We seek the biaxial strain in the (0001) plane at which the mean nearest-neighbour distance of CaMg2Sb2 (P-3m1) equals 2.902 Å to within 0.001 Å. The calculations use PBEsol as implemented in VASP 6.6.1. Runs are limited to -1.5, -1, -0.5 and 0 %, and no intermediate settings are available.

A first calculation is made at 0 % and gives 2.920 Å. Physically, stretching a crystal usually moves its atoms apart. As the value so far is too high, the next run was made with -1 %, which yields 2.902 Å. With this, the target of 2.902 Å is met within the tolerance, and the search stops here.